**Search for the pressure that yields a target density in MoSiC2 (P-4m2)**

For MoSiC2 (P-4m2), the pressure yielding a density of 5.516 g/cm³ to within 0.009 g/cm³ is sought. LDA calculations with CP2K 2026.2 are used for this purpose. The accessible settings were limited to 0, 2.5, 5 and 7.5 GPa, and no intermediate values were considered.

An initial run at 0 GPa yields 5.404 g/cm³.

5 GPa was tried next, because the value so far was too low and pressure raises the density. It gave 5.521 g/cm³. This result is within the tolerance, so the search was concluded.